Film height of Sb2Te3 (single layer) versus biaxial strain in its plane: search for a target value

We search for the biaxial strain in its plane that brings the film height of Sb2Te3 (single layer) to 7.37 Å, within 0.02 Å, using PET-OMat-S calculations in UPET 0.3.1. Calculations are available only at -2, -1, 0, +1 and +2 %.

We start at 0 % and obtain 7.21 Å. This lies below the target. To find the direction, a second run is made at -1 %, which gives 7.29 Å.

A straight line through the two latest results meets the target near -2.0 %, so -2 % is run next. It gives 7.38 Å. The result meets the target of 7.37 Å within tolerance, so the search stops here, after three runs.